## AlN (rock salt): setting the band gap by varying the share of Al replaced by In

For AlN (rock salt), the share of Al replaced by In is sought at which the band gap comes to 4.458 eV (within 0.200 eV). Calculations with PBE in VASP 6.6.1 were used for this. Apart from 0, 25, 50, 75 and 100 %, no settings are accessible to the runs.

At 75 %, a value of 0.349 eV is obtained. The value is below the target. Since a single run does not show which way to go, a second one was made at 100 %, giving 0.000 eV. The change was in the wrong direction, so the next run was made on the other side, at 25 %. This gives 1.856 eV. Moving in the same direction, a run at 0 % was made, since the last step did not go far enough. It yields 4.429 eV. That lies within the tolerance, and no further runs were needed.